We searched 16 crystals that contain germanium for a crystal whose minimum direct gap equals 3.42 eV to within 0.10 eV, calculating one candidate at a time with PW91 in GPAW. Before the properties were calculated, each structure had been relaxed at the PBE level. The table below lists the mean atomic mass, known in advance for each candidate.

```
candidate   structure  mean atomic mass (u)
GeSiO3           Amm2                 29.74
GeSn3O8          Cmmm                 46.40
SiGe3              Cm                 61.49
GeSnO3           Amm2                 47.87
Ti3GeO8          Cmmm                 28.69
TiGeO4           Cmmm                 30.75
Hf2SiGeO8         I-4                 48.81
SiGe               Cm                 50.36
TiGe2SnO6        Amm2                 40.78
Ge2CO6           C222                 28.14
GeSe4C             Cc                 66.75
Ge3SnSe2S2       Imm2                 69.83
SiGeO4           P2_1                 27.45
Hf2NiPtGe2      P-4m2                126.00
ZrGeO3           Amm2                 42.37
GeSn2Te2Se     P2_1/m                107.37
```

The choice was guided by earlier results for crystals that contain germanium, in which a higher mean atomic mass mostly went with a smaller minimum direct gap. The first candidate was SiGe3, for which the minimum direct gap came out as 0.34 eV. The value was below the target. A crystal with a lower mean atomic mass, SiGeO4 at 27.45 u, was calculated next and yielded 4.05 eV. According to a linear estimate, the target corresponded to a mean atomic mass of about 33.23 u. The next candidate was TiGeO4 (30.75 u), which gave 1.20 eV. As the last result was too low, the search moved to a lower mean atomic mass and took Ge2CO6 (28.14 u), giving 3.41 eV. This crystal met the requirement, and the search ended after four runs.